We're searching for the strain along [0001] under uniaxial stress that gives GaAlP2 (P3m1) a mean nearest-neighbour distance of 2.3801 Å, plus or minus 0.0006 Å, by running PBE in Quantum ESPRESSO 7.5 at several settings. Runs exist for -1.6, -0.8, 0, +0.8 and +1.6 %. Those are the only settings we can pick from.

We start at -0.8 % and get 2.3784 Å. The value so far is too low. We know that stretching a crystal usually moves its atoms apart, so the next setting should lie on the side that corrects this. That points to +0.8 %, which gives 2.3818 Å.

If we draw a straight line through the last two runs, it reaches the target at about 0.00 %. The nearest setting we can use is 0 %, and that gives 2.3800 Å. This is close enough to the target of 2.3801 Å, and we can stop.